The question is which strain along [0001] under uniaxial stress gives GaAlN2 (P3m1) a minimum direct gap of 2.87 eV, with a tolerance of 0.02 eV. Runs with revPBE+D3(BJ) in Quantum ESPRESSO settle it. Our calculations admit no settings other than 0, +1, +2 and +3 %.

We start the search at 0 %, which gives 3.01 eV. An extreme setting starts the search, and its result exceeds the target. This leaves candidates on one side only. Among them, +1 % comes next and gives 2.92 eV. A straight line through the two latest runs meets the target near +1.6 %. The closest setting on offer is +2 %. It returns 2.81 eV. Both +1 % and +2 %, two adjacent settings, miss the tolerance, although their results enclose the target 2.87 eV. The best available choice is +1 %, with 2.92 eV. Linear interpolation between the two results gives about +1.5 % as the point where the target lies.